### Controlling the maximum zone-centre phonon frequency without LO shift of BaMoO4 (I4_1/a) with the pressure

Runs with PBEsol in VASP were used to locate the pressure at which the maximum zone-centre phonon frequency without LO shift of BaMoO4 (I4_1/a) equals 903 cm⁻¹ to within 2 cm⁻¹. We can run the calculations at 0, 3, 6 and 12 GPa and at no other setting.

At 3 GPa, the first calculation gives 896 cm⁻¹. This falls short of the target. A second run at 12 GPa is needed to see which way to move, and it gives 916 cm⁻¹. Drawing a straight line through the last two results gives roughly 6.2 GPa. The next run is at 6 GPa, the nearest available setting, and gives 903 cm⁻¹. That meets the target within the tolerance, and the search ends there.